We look among 9 crystals of three elements for an elastic constant C13 of 97.91 GPa within 3.00 GPa, calculating one candidate after another with GFN1-xTB in tblite. Volume per atom for each candidate, from earlier calculations:

```
candidate  structure  volume per atom (Å³)
Cu5AuCl6          R3                 21.88
Ga3In2P5         R3m                 23.70
Ga2InAs3      P6_3mc                 24.51
Al4GaP5          I-4                 21.62
Ga5SbAs4       I-4m2                 25.05
TiSi3C4          R3m                 11.28
SiGeSn3          R3m                 29.06
Al3As2P       P6_3mc                 21.50
Co3RhSi4          R3                 12.20
```

The choice is guided by earlier results for crystals of three elements: a larger volume per atom mostly means a lower elastic constant C13. For SiGeSn3, tried first, the elastic constant C13 comes out at 43.47 GPa. Too low. Next is Al3As2P, whose volume per atom is smaller (21.50 Å³). Result: 36.19 GPa. Against the rule of thumb, Al3As2P lands further from the target. Volume per atom alone does not decide, and the search goes on. Since the value is too low, we move to a smaller volume per atom and calculate TiSi3C4 (11.28 Å³), which yields 99.42 GPa. So this crystal is the one sought.